Which strain along [001] under uniaxial stress gives ZnHgSe2 (Cm) a volume per atom of 26.120 Å³, within 0.010 Å³? Calculations with r2SCAN in the unnamed code will tell us. Here the choice is fixed in advance: a run is possible at -1, 0, +1 and +2 % and at no other setting.

First we try 0 %, which gives 25.951 Å³. We are too low at this point. The physics helps here: stretching a crystal usually gives it more volume. So we move to +1 %, and that gives 26.034 Å³.

A linear estimate from the last two runs points to about +2.0 %. Taking the nearest available setting, +2 %, we get 26.116 Å³. Close enough to 26.120 Å³, and the search ends after three runs.